At which biaxial strain in the (001) plane does the minimum direct gap of MgF2 (rutile) reach 6.482 eV? A deviation of 0.020 eV is allowed. The runs use PBEsol in Elk. Before these calculations, the structures were relaxed. The method for that step was PBE. The settings at which a calculation may be performed are restricted to -1.5, 0, +1.5 and +3 %.

The search begins at −1.5 %. There the value is 6.794 eV.

The first value was too high. It came from a setting at the end of the range. Every other setting lies on the same side. We try 0 % and get 6.693 eV.

The last two runs give a straight line. That line hits the target at roughly +3.1 %. So the next run is at +3 %. It yields 6.487 eV.

This is within the tolerance. The search ends here.